So we have 11 films that contain gallium to pick from. Target electron affinity: 3.423 eV, tolerance 0.050 eV. Calculations are PBEsol in SIESTA, one crystal at a time. We already know the band gap of each candidate from earlier calculations. Here they are.

```
candidate        crystal structure   film  band gap (eV)
Ga3Sb2As(110)               Cmc2_1  8.3 Å           1.17
GaAlAs2(11-20)                 R3m  6.0 Å           0.23
Ga4InP5(11-20)                 R3m  3.9 Å           1.82
GaAlN2(010)                 Pmc2_1  5.4 Å           2.44
GaInBiSb(11-20)                R3m  9.1 Å           0.48
GaInSbP(11-20)                P3m1  4.2 Å           1.63
Sc2GaN3(110)                I4/mmm  4.4 Å           1.25
GaAs(110)              zinc blende  6.0 Å           0.23
GaInBiAs(11-20)               P3m1  8.7 Å           0.73
GaInO3(0001)                   R-3  9.4 Å           1.93
GaBN2(11-20)                   R3m  4.3 Å           0.61
```

We look at earlier results for films that contain gallium. Those with a larger band gap mostly show a smaller electron affinity. So we choose with that in mind. For Ga4InP5(11-20), the electron affinity is 3.610 eV. That's our starting point. That's above the target. We go for a larger band gap: GaInO3(0001), with 1.93 eV. Result: 4.498 eV. The result for GaInO3(0001) moved away from the target. That goes against the rule of thumb. So the band gap isn't all that counts. We keep going. As the value is above the target, GaAlN2(010) is chosen next for its larger band gap of 2.44 eV, and it gives 3.409 eV. So this is the crystal we were looking for.